Locating the strain along [100] under uniaxial stress at which HfTi2CN2 (Imm2) attains a given volume per atom

The strain along [100] under uniaxial stress at which the volume per atom of HfTi2CN2 (Imm2) attains 10.43 Å³, within 0.01 Å³, was located by means of PBEsol calculations in SIESTA 5.4.2. Runs are available at -1, -0.5, 0, +0.5 and +1 % and at no other settings.

The first calculation, at -0.5 %, gave 10.34 Å³. It is known that stretching a crystal usually gives it more volume. With the current value too low, the search moved to +0.5 %, where the result was 10.40 Å³. A straight line through the last two points reaches the target at about +1.00 %. The nearest available setting is +1 %, which gave 10.43 Å³. The result is within the tolerance, and no further runs were needed. In total the search took three runs.